At which biaxial strain in the (100) plane does the volume per atom of Mg3Al2N4 (C2/c) reach 11.245 Å³, within 0.010 Å³? Calculations with PBE in VASP 6.6.1 answer this. Runs can only be done at 0, +1, +2 and +3 %. Nothing in between is available.

We start at 0 % and obtain 11.053 Å³.

So far the result is too low. It is known that stretching a crystal usually gives it more volume. This points to +2 % as the next setting, and it gives 11.246 Å³.

This meets the tolerance, which ends the search after two runs.

An exact value of 11.245 Å³ would lie at about +1.99 %, by interpolation between runs.